The question here is at which biaxial strain in the (010) plane the density of states near the Fermi level of HfNbCo4Si4 (Cmmm) reaches 0.53 states/eV per atom, within 0.01 states/eV per atom. We answer it with PBE calculations in GPAW 26.7.0. The available settings are limited to 0, +0.8, +1.6 and +2.4 %.

At +1.6 %, the first calculation yields 0.58 states/eV per atom. Too high so far. To see which way the value moves, we make a second run at 0 %, which gives 0.50 states/eV per atom.

A straight line through the last two runs reaches the target at about +0.60 %. The nearest setting available is +0.8 %, which gives 0.53 states/eV per atom. This lies within the tolerance around the target of 0.53 states/eV per atom, and the search stops after three runs.